Among 11 crystals that contain indium, which one has an effective hole mass of 1.442 mₑ, within 0.070 mₑ? Calculations with PBE in CP2K 2026.2 check one candidate at a time. The geometries used here were relaxed with another method, r2SCAN. We already have the band gap of each candidate from earlier calculations. They are listed below.

```
candidate	structure	band gap (eV)
ZrIn2SnO6	R32	1.3
Sc8Al2GaInN12	P-1	0.8
Y5Sc3In4N12	I-4m2	0.5
AlGaIn6S8	Amm2	0.7
Al2InAs2P	I-4m2	1.2
AlInO3	P6_3/mmc	2.3
ZrIn2PbO6	R32	1.8
Al2Ga3InN6	Cm	1.9
AlGaIn6Se8	Amm2	0.4
GaIn4P5	R3m	0.5
Rb2KInF6	Fm-3m	5.5
```

The rule for crystals that contain indium is simple. A larger band gap mostly comes with a larger effective hole mass. So band gap guides the search. GaIn4P5 is calculated first. Its effective hole mass is 0.127 mₑ. The value is too low. A larger band gap should help, so we try AlInO3 (2.3 eV). It gives 1.460 mₑ. This crystal matches the target. The search ends.